**Determination of the share of Ni replaced by Ag at which AlNi (CsCl type) attains a specified volume per atom**

Calculations with LDA in VASP are used to establish the share of Ni replaced by Ag that gives AlNi (CsCl type) a volume per atom of 13.520 Å³, to within 0.200 Å³. Only the settings 0, 25, 50, 87.5 and 100 % can be used for runs.

At 0 %, a value of 11.415 Å³ is obtained. The first run was made at an extreme of the available settings, and the value obtained was too low. Only the settings on one side therefore remain, and 25 % is taken next. It gives 12.427 Å³. A linear estimate from the last two results places the target near 52 %. The closest setting available is 50 %, which yields 13.385 Å³. The result agrees with the target, 13.520 Å³, to within the tolerance. The search is therefore stopped.